### Finding the biaxial strain in the (001) plane that gives MgSc2S4 (spinel) a set in-plane stress

The biaxial strain in the (001) plane is sought at which the in-plane stress of MgSc2S4 (spinel) comes to -1.1 GPa (tolerance 0.2 GPa). Method: PET-OMat-S in UPET. The search is restricted to the settings -3, -1.5, +1.5 and +3 %.

Start at +3 %, which gives 2.0 GPa.

Because more stretching needs more tensile stress, a value that is too high calls for -1.5 %. Result: -1.1 GPa. This is within the tolerance of the target, so the search ends.